Selecting from crystals that contain hafnium by bulk modulus

We search 12 crystals that contain hafnium for a bulk modulus of 242 GPa. The tolerance is 4 GPa. Candidates are calculated one after the other with PET-OMat-S in UPET. The formation energy of the candidates, from earlier calculations, is listed below.

```
candidate            formation energy (eV/atom)
HfTi2N3 (C2/m)                          -1.7785
ZrHf2CrC4 (C2/m)                        -0.5788
ZrHfCo4Si4 (C2/m)                       -0.7778
ZrHfNi6 (P-6m2)                         -0.4951
Hf5TiCr2N8 (I4/mmm)                     -1.4554
Zr3Hf (Cu3Au type)                       0.0461
ZrHfV2N4 (Cmmm)                         -1.3502
HfTiMoN3 (P3m1)                         -1.2481
HfTi4C2N3 (Imm2)                        -1.4529
Hf2Ta3N5 (R-3m)                         -1.2732
HfTiC2 (C2/m)                           -0.8877
Hf3RuN4 (R-3m)                          -1.2755
```

The choice follows a trend from earlier results for crystals that contain hafnium: where the formation energy is higher, the bulk modulus is mostly lower. The search begins with Zr3Hf, which gives 86 GPa. Below the target, the search moves to a lower formation energy and takes HfTi4C2N3 (-1.4529 eV/atom). This gives 254 GPa. By a straight line through the last two points, the target lies near a formation energy of -1.3458 eV/atom. We take ZrHfV2N4, with -1.3502 eV/atom, and obtain 240 GPa. This is the crystal sought. In total, three runs were made.